Here we search for the share of W replaced by Re that gives NbVW2 (P2/m) a lattice parameter b of 4.4755 Å, with a tolerance of 0.0004 Å, by running PBE calculations in the unnamed code. Runs are available at 0, 6.25, 12.5 and 25 % and at no other settings.

Our starting point is 12.5 %, which gives 4.4744 Å. We are below the target, so we need a second point to see the trend. At 6.25 % we get 4.4756 Å. That is within the tolerance, and no further runs are needed.